# Picking a crystal by its density among crystals that contain zinc

The task: find, among 14 crystals that contain zinc, a crystal whose density is 4.6 g/cm³ within 0.1 g/cm³. We run Stillinger-Weber in LAMMPS, one candidate at a time.

We already have the mean atomic mass of each candidate, shown below.

| candidate | structure | mean atomic mass (u) |
|---|---|---|
| ZnHg2SeS2 | I-4m2 | 101.61 |
| Zn6Se5S | Cm | 68.27 |
| ZnHgTeSe | R3m | 118.14 |
| Zn2CdSeS2 | P3m1 | 64.38 |
| Zn2CdHgSe4 | P-42m | 94.96 |
| Zn2CdHgS4 | P-42m | 71.50 |
| Zn3Hg2S5 | R3m | 75.76 |
| Zn2CdSe3 | I2_12_12_1 | 80.01 |
| Zn2SeS | P3m1 | 60.45 |
| CdZnS2 | F-43m | 60.48 |
| Zn2HgSeS2 | Cm | 79.07 |
| ZnCd3Se4 | Pc | 89.81 |
| Zn12Te10SeS | P1 | 90.48 |
| ZnCd5Te6 | P3m1 | 116.09 |

The choice follows a trend seen for crystals that contain zinc. Earlier results show that a higher mean atomic mass mostly comes with a higher density.

We start with ZnCd3Se4: 5.7 g/cm³.

Too high. We move to a lower mean atomic mass and take Zn2CdSeS2, with 64.38 u, which gives 4.8 g/cm³.

Too high, which points to a lower mean atomic mass. Zn2SeS, at 60.45 u, gives 4.7 g/cm³.

This is the crystal we were after, found after three runs.